We search 12 crystals that contain oxygen for an effective hole mass of 1.6 mₑ, allowing 0.1 mₑ either way. One candidate at a time, the effective hole mass is calculated with mBJ in VASP. Before these calculations, all structures were relaxed with r2SCAN.

The table below gives the band gap for each candidate, taken from earlier calculations.

| candidate | band gap (eV) |
|---|---|
| In6WO12 (R-3) | 4.04 |
| Ca2Cl2O (Cmmm) | 4.78 |
| Ge3SnO8 (C2/m) | 3.16 |
| Sc2AsPO8 (I-4m2) | 5.32 |
| AlIn3O6 (Cm) | 2.91 |
| TaFePb2O6 (C2/m) | 1.67 |
| LaY2AlO6 (Cmc2_1) | 5.23 |
| CaHf2SnO6 (Amm2) | 3.90 |
| CsLuTi2O6 (Amm2) | 3.30 |
| Sc3InO6 (Cm) | 5.01 |
| ZrGe2O6 (C222) | 6.48 |
| VInO4 (Cmmm) | 1.60 |

Earlier results for crystals that contain oxygen show that those with a larger band gap mostly have a larger effective hole mass as well. We use this to guide the choice among the candidates.

The first candidate is LaY2AlO6, and its effective hole mass comes out at 2.3 mₑ. That is too high, so next we take a crystal with a smaller band gap: In6WO12, whose band gap is 4.04 eV. It gives 2.6 mₑ. The result for In6WO12 moved away from the target, against the rule of thumb, so band gap is not all that matters. The search goes on. We are too high, which points to a crystal with a smaller band gap. With 2.91 eV, AlIn3O6 fits, and it gives 1.6 mₑ. This is the crystal we were looking for.